The question here: at what biaxial strain in the (0001) plane does the volume per atom of GaInAsP (R3m) reach 23.851 Å³, within 0.050 Å³? We answer it with LDA calculations in VASP 6.6.1. Keep in mind that the runs are limited to -1.5, -0.75, 0, +0.75 and +1.5 %.

A first run at 0 % comes out at 23.456 Å³.
So far the result is too low. We know that stretching a crystal usually gives it more volume. That points us to +1.5 %, and this run gives 23.970 Å³.
The target now lies between the results at 0 % and +1.5 %, so we try +0.75 %, which lies in between. It gives 23.713 Å³.
So the search ends without a match. Between +0.75 % and +1.5 % the result crosses 23.851 Å³, yet both results miss the tolerance. We report +1.5 %, which gives 23.970 Å³, as the closest. A linear estimate puts the target at about +1.15 %.